## CaCuSO (Pmmm): finding the pressure that gives the wanted lattice parameter b

We look for the pressure at which the lattice parameter b of CaCuSO (Pmmm) reaches 4.0315 Å, within 0.0010 Å, and answer this with PBEsol calculations in CP2K 2026.2. We restrict the search to 0, 5, 10, 15 and 20 GPa, since the setup allows runs at these settings only.

Our first run uses 0 GPa and returns 4.0200 Å. Because the first run starts at the end of the available range and falls short of the target, the search continues only on the remaining side. Setting 10 GPa follows and yields 4.0377 Å. By a linear estimate, the target lies at about 6.5 GPa. The run at 5 GPa, the nearest available setting, gives 4.0322 Å. The result matches 4.0315 Å within the tolerance, and the search stops after three runs.